At what volume per atom does La (fcc) attain a pressure of −1.7 GPa, to within 0.2 GPa? Calculations with RPBE in the unnamed code are used to answer this. Within this study, a crystal can be evaluated at 37.636, 39.204, 39.205, 40.773, 42.341 and 43.909 Å³ only.

Starting at 43.909 Å³, one obtains −2.3 GPa.

The result up to this point is too low. Given that a smaller volume means a higher pressure, the setting 42.341 Å³ is examined next. It gives −1.7 GPa.

This is within the tolerance around the target, and no further runs are needed. The search required two runs in total.